Search over biaxial strain in the (110) plane for a wanted volume per atom of Mg7V (I4/mmm)

The biaxial strain in the (110) plane at which the volume per atom of Mg7V (I4/mmm) reaches 21.325 Å³, within 0.040 Å³, was determined by calculations with PBE in VASP 6.6.1. No runs can be made at settings other than -2.4, -1.2, 0, +1.2 and +2.4 %.

The first run, at -2.4 %, gave 21.067 Å³. The run so far gave a value that is too low, and stretching a crystal usually gives it more volume. This points towards 0 %, which was run next and gave 21.478 Å³.

The last two runs, joined by a straight line, reach the target at about -0.9 %. The run at -1.2 %, the nearest available setting, gave 21.308 Å³. The target of 21.325 Å³ is met within the tolerance, so no further runs were needed.